We determine the pressure for which the lattice parameter b of Ti8Si5Ge3 (Cm) comes to 7.717 Å, within 0.009 Å, by a sequence of calculations with revTPSS in VASP. At settings other than 0, 2, 4 and 8 GPa, no runs could be done.

A first run is made at 0 GPa. It gives 7.785 Å. The current result is too high, and pressure usually shortens the lattice parameters. This fixes the side on which the next setting is chosen. At 2 GPa the calculation gives 7.761 Å. A linear estimate from the last two results places the target near 5.7 GPa. The run is made at 4 GPa, the closest available setting, and yields 7.738 Å. The last step went in the right direction but not far enough. The next run is at 8 GPa, further along, and gives 7.694 Å. Of the two neighbouring settings 4 GPa and 8 GPa, whose results bracket the target of 7.717 Å, neither lies within the tolerance. The best available value is 7.738 Å, obtained at 4 GPa. A linear interpolation places the target at about 5.9 GPa.